Search log for In5Sb3P2 (Imm2): which share of In replaced by Ga gives a lattice parameter c of 6.00 Å, with a tolerance of 0.02 Å? Each point is a PET-MAD-S 1.6 calculation in UPET 0.3.1. Runs can be done at 0, 20, 60, 80 and 100 % only.

Starting point 60 % yields 6.07 Å. That is too high, and one run does not show which way to move, so a second run goes at 20 %. It gives 6.24 Å. From the last two runs, a linear estimate gives roughly 76 %. The closest setting that can be run is 80 %, and it yields 5.99 Å. Close enough to 6.00 Å. Done after three runs.